Here the aim is to find, among 15 crystals of space group Cm that contain sulfur, one with a bulk modulus of 49.9 GPa, within 1.0 GPa. The calculations use PET-OMAD-S in UPET and cover one candidate at a time.

For each candidate, the volume per atom is already known from earlier calculations. The following table gives these values.

| candidate | volume per atom (Å³) |
|---|---|
| Al2GaInS6 | 19.852 |
| Cu2HgSiTeSeS2 | 21.573 |
| ZnHg3S4 | 23.621 |
| Na2ZnSnSe3S | 24.866 |
| Mg5TeSe2S2 | 20.223 |
| LiGaSeS | 21.215 |
| Cd2Cu4Sn2Te7S | 28.322 |
| Cu2HgGeTeSeS2 | 22.231 |
| Cd3HgS4 | 24.885 |
| Cu2HgSnTeSeS2 | 23.630 |
| ZnCd2Hg2S5 | 23.709 |
| Cd2SeS | 26.398 |
| Mg2Cd2Se3S | 26.244 |
| Zn5HgSe2S4 | 21.137 |
| Cu2SnS3 | 19.562 |

Earlier work on crystals of space group Cm that contain sulfur gives a rule. A larger volume per atom mostly means a lower bulk modulus. The search follows this rule.

First, Al2GaInS6 is calculated. The result is 66.1 GPa. Since this is too high, ZnCd2Hg2S5 is chosen next. Its volume per atom, 23.709 Å³, is larger. It gives 62.0 GPa. The value is too high. So the search moves to a larger volume per atom. The next candidate is Cd2SeS (26.398 Å³), which gives 55.2 GPa. This lies above the target. A crystal with a larger volume per atom is tried next: Cd2Cu4Sn2Te7S, at 28.322 Å³. The result is 50.0 GPa. That matches the target. No further crystal needs to be checked.